Which biaxial strain in the (0001) plane gives Mg6ZnS7 (R-3m) a mean nearest-neighbour distance of 2.5738 Å, allowing 0.0010 Å? The answer comes from calculations with PBE, run in the unnamed plane-wave code. Runs can only be done at -2.25, -1.5, -0.75 and 0 %. Nothing in between is available.

At 0 %, the first calculation yields 2.6023 Å. We know that stretching a crystal usually moves its atoms apart. With the value so far too high, the next setting to try is −0.75 %. It gives 2.5927 Å. A straight line through the last two runs reaches the target at about −2.23 %. The nearest available setting is −2.25 %, which gives 2.5738 Å. This meets the tolerance, which ends the search after three runs.